Among 14 vanadium-doped crystals, I searched for one with a maximum gap near the Fermi level within 0.1 eV of 2.4 eV, calculating the candidates one at a time with r2SCAN in the unnamed code. Values of the distance to the site's neighbours from earlier calculations are available for all candidates. They are listed here.

```
candidate,crystal structure,defect,mean distance to neighbours (Å)
MgMoO4,C2/m,"V-doped, cell of 24 atoms",1.72
GeSnO4,Cmmm,"V-doped, cell of 24 atoms",1.95
Ta3N5,Cmcm,"V-doped, cell of 48 atoms",2.06
MgSiN2,Pna2_1,"V-doped, cell of 32 atoms",1.87
AgMo2BiO8,I-4,"V-doped, cell of 24 atoms",1.73
K3NaSe2O8,P-3m1,"V-doped, cell of 42 atoms",1.71
NbGaO4,P2/c,"V-doped, cell of 48 atoms",1.92
Nb2O5,C2/c,"V-doped, cell of 28 atoms",1.93
ZnAg2SnS4,I-42m,"V-doped, cell of 32 atoms",2.24
PbTiO3,P4mm,"V-doped, cell of 40 atoms",1.90
CaTa4O11,P6_322,"V-doped, cell of 32 atoms",1.92
BaSr2Ti3O9,P-3m1,"V-doped, cell of 45 atoms",1.93
GeSn3O8,C2/m,"V-doped, cell of 48 atoms",1.95
Ba2ZrTiO6,Fm-3m,"V-doped, cell of 40 atoms",2.01
```

For vanadium-doped crystals, earlier results indicate that a larger distance to the site's neighbours mostly goes with a smaller value of maximum gap near the Fermi level, and I chose the candidates with this in mind.

1. For the first candidate, V-doped K3NaSe2O8, the maximum gap near the Fermi level is 4.4 eV.
2. Since the result is too high, the next candidate has a larger distance to the site's neighbours. I chose V-doped GeSnO4 (1.95 Å), which gives 1.2 eV.
3. A straight line through the last two results puts the target at a distance to the site's neighbours of about 1.86 Å. Of the remaining candidates, V-doped MgSiN2 comes nearest, at 1.87 Å. It gives 2.1 eV.
4. Too low, so I looked for a smaller distance to the site's neighbours and took V-doped AgMo2BiO8 (1.73 Å). The result is 2.4 eV.

This crystal meets the target of 2.4 eV, and I ended the search here.